**La2Al2InSb (Imm2): reaching a target volume per atom by varying the biaxial strain in the (001) plane**

The question here is at which biaxial strain in the (001) plane the volume per atom of La2Al2InSb (Imm2) comes to 26.283 Å³, to within 0.050 Å³. Calculations with PBEsol in CP2K 2026.2 are used to find it. Calculations can be run only at the settings -3, -2, -1 and 0 %.

At -2 %, the first calculation yields 25.991 Å³. We know that stretching a crystal usually gives it more volume. With the current value too low, this points to 0 % as the next setting, and the run there gives 26.639 Å³.

By a linear estimate through the last two runs, the target lies near -1.1 %. The run at -1 %, the nearest available setting, gives 26.312 Å³. With this, the target of 26.283 Å³ is met within the tolerance, and we stop.